A crystal with a set work function, chosen from films that contain tantalum

This section searches 10 films that contain tantalum for one whose work function is 4.908 eV, within 0.050 eV. Each candidate is calculated in turn with PBEsol in VASP 6.6.1.

Earlier calculations give the following mean nearest-neighbour distance for each of the candidates.

| candidate | crystal structure | film | mean nearest-neighbour distance (Å) |
|---|---|---|---|
| Ta2Be(101) | I4/mcm | 7.5 Å | 2.44 |
| Ta3Ru(110) | P4/mmm | 4.5 Å | 2.58 |
| Ta3Fe(001) | – | 13 Å, Fe at the surface | 2.69 |
| Ta2W3Mo(010) | Cmm2 | 6.8 Å | 2.70 |
| TaNbC2(11-20) | R-3m | 6.3 Å | 2.12 |
| TaNi2(001) | I4/mmm | 11.7 Å | 2.55 |
| TaW2Mo(001) | C2/c | 6.8 Å | 2.69 |
| TaNb2CN2(001) | Immm | 14.0 Å | 2.14 |
| ZrTaC2(11-20) | R-3m | 9.6 Å | 2.17 |
| TaN(10-10) | P-62m | 10.5 Å | 2.02 |

Since earlier results for films that contain tantalum show a larger mean nearest-neighbour distance mostly going with a larger work function, the mean nearest-neighbour distance is used to guide the choice.

For the first candidate, TaNb2CN2(001), the calculated work function is 3.433 eV. The result lies below the target. The next candidate therefore has a larger mean nearest-neighbour distance: Ta2W3Mo(010), at 2.70 Å, which gives 4.906 eV. The search ends here, as this crystal is the one that was looked for.